# Finding the biaxial strain in the (0001) plane at which Na2LiBr2Cl (P3m1) reaches a target volume per atom

At which biaxial strain in the (0001) plane does Na2LiBr2Cl (P3m1) attain a volume per atom of 23.88 Å³ within 0.05 Å³? I address this question with PET-OMat-S in UPET. The settings available to me were -3, -2, -1 and 0 %, and I have no results in between.

I start at −2 % and obtain 23.19 Å³. At this point my result was too low. It is known that stretching a crystal usually gives it more volume, so the next setting I chose was 0 %, and it yielded 23.85 Å³. I reach the target at 0 % with 23.85 Å³, after two runs in total.